## Finding the biaxial strain in the (001) plane at which Si3Ge4Sn (P-43m) reaches a target minimum optical phonon frequency

The aim here is to find the biaxial strain in the (001) plane at which the minimum optical phonon frequency of Si3Ge4Sn (P-43m) equals 51.01 cm⁻¹ to within 0.50 cm⁻¹. The calculations use GFN1-xTB as implemented in tblite 0.8.0. Calculations are available only at -2, -1, 0, +1 and +2 %.

The search starts at -1 %, where the result is 47.95 cm⁻¹. The result lies below the target. To find out which way to move, a second run is made at -2 %, giving 45.07 cm⁻¹. A linear estimate from the last two runs places the target near +0.1 %. The closest setting that can be used is 0 %, and it yields 50.77 cm⁻¹. The run at 0 % gives 50.77 cm⁻¹, which meets the target of 51.01 cm⁻¹. The search took three runs.